Search among crystals of space group Imm2 that contain sulfur for a target formation energy

The question for this part of the work was which of 9 crystals of space group Imm2 that contain sulfur reaches a formation energy of −1.0015 eV/atom, within 0.0200 eV/atom. We answered it with PBE calculations in SIESTA, one candidate after another.

The table below lists the volume per atom of the candidates, taken from calculations carried out earlier.

```json
[
  {"candidate": "Zn5SeS4", "volume per atom (Å³)": 21.199},
  {"candidate": "Hg5TeSe3S", "volume per atom (Å³)": 30.073},
  {"candidate": "Na2Bi2SO3", "volume per atom (Å³)": 20.991},
  {"candidate": "Mg3TeSeS", "volume per atom (Å³)": 28.355},
  {"candidate": "Zn5TeSe3S", "volume per atom (Å³)": 23.878},
  {"candidate": "Na3LiZn2S4", "volume per atom (Å³)": 20.766},
  {"candidate": "Cd3TeSeS", "volume per atom (Å³)": 30.619},
  {"candidate": "Na2Bi2S3O", "volume per atom (Å³)": 22.354},
  {"candidate": "Cd5TeSe3S", "volume per atom (Å³)": 29.780}
]
```

Earlier results for crystals of space group Imm2 that contain sulfur show that those with a larger volume per atom mostly also have a higher formation energy, and this was used to guide the choice of candidates.

The search opened with Cd5TeSe3S, which gave −0.5501 eV/atom.

That was higher than wanted, so the search continued with Na2Bi2S3O, which has a smaller volume per atom at 22.354 Å³. Its result was −0.8468 eV/atom.

The result was too high. We therefore chose a candidate with a smaller volume per atom, Na3LiZn2S4 with 20.766 Å³, and obtained −1.0026 eV/atom.

The search therefore stopped with this crystal as the one being looked for.